This section asks which share of K replaced by Rb gives KBr (rock salt) a Debye temperature of 162 K, within 2 K, and answers it with PBEsol calculations in VASP. Calculations can be done at 0, 25, 50, 75 and 100 % and at no other setting.

A first calculation at 75 % yields 145 K. The value is too low. Since a single run does not show the direction, a second one follows at 100 % and gives 138 K. A straight line through the last two runs reaches the target at about 14 %. The nearest setting available is 25 %, which gives 162 K. This agrees with 162 K to within the tolerance, and the search is complete.

The table below lists every run described above, in the order in which it was made.

\begin{tabular}{lr}
\hline
share replaced (\%) & elastic Debye temperature (K) \\
\hline
75 & 145 \\
100 & 138 \\
25 & 162 \\
\hline
\end{tabular}